## A search of crystals that contain hafnium for a given bulk modulus

The bulk modulus is to be calculated with PET-OMAD-S in UPET 0.3.1, one crystal at a time, until one of 10 crystals that contain hafnium is found with a value of 138 GPa, within 5 GPa.

Earlier calculations give the formation energy for every candidate, as the following table shows.

```
candidate,structure,formation energy (eV/atom)
Hf3CN2,P-3m1,-1.69
HfTi2B6,R-3m,-1.08
ZrHf3N4,Pm-3m,-1.95
Zr2HfTiN4,P-6m2,-1.88
HfTi2VSi8,Pm,-0.59
HfTiCN,Cm,-1.48
Zr3Hf3Al6C10,P3m1,-0.61
Hf5TiMo2N4,C2,-1.15
ZrHfSi4,P-1,-0.71
HfTi3CN3,Pm-3m,-1.72
```

In earlier results for crystals that contain hafnium, those with a higher formation energy mostly had a lower bulk modulus. This trend is used to decide which candidate to try next. We start with Hf3CN2. Its bulk modulus comes out as 252 GPa. The value is too high. We move to a higher formation energy and take HfTi2VSi8 (-0.59 eV/atom), which gives 137 GPa. The deviation is within the tolerance. The crystal sought has therefore been found after two runs.